The question here is at which strain along [11-20] under uniaxial stress the volume per atom of W3SnSe3S5 (P3m1) reaches 19.054 Å³, within 0.020 Å³. Calculations with PBE+D3(BJ) in GPAW are used to answer it. Calculations are available only at the following settings: -4.5, -3, -1.5 and 0 %.

A first calculation at 0 % yields 19.344 Å³. With the result too high, we can rely on a simple physical fact: stretching a crystal usually gives it more volume. The setting that this suggests next is -1.5 %, and it gives 19.185 Å³. From a linear estimate based on the last two runs, the target should be reached near -2.7 %. The closest setting we can use is -3 %, and it yields 19.043 Å³. With that, the target is met within the tolerance, and the search ends.